We ask at which biaxial strain in the (0001) plane the volume per atom of WC (P6_3mc) reaches 12.55 Å³, within 0.02 Å³, and answer with MACE-MPA-0 calculations in MACE 0.3.16. Runs are available at 0, +1.2, +2.4 and +3.6 % and at no other setting.

A first calculation at 0 % gives 12.07 Å³. With the value too low, the study turns to the side that the physics favours, because stretching a crystal usually gives it more volume. It runs +1.2 % and obtains 12.22 Å³. Drawing a straight line through the last two results places the target near +3.8 %. We take +3.6 %, the nearest setting we can use, and obtain 12.55 Å³. With this the search reaches 12.55 Å³ within the tolerance and stops.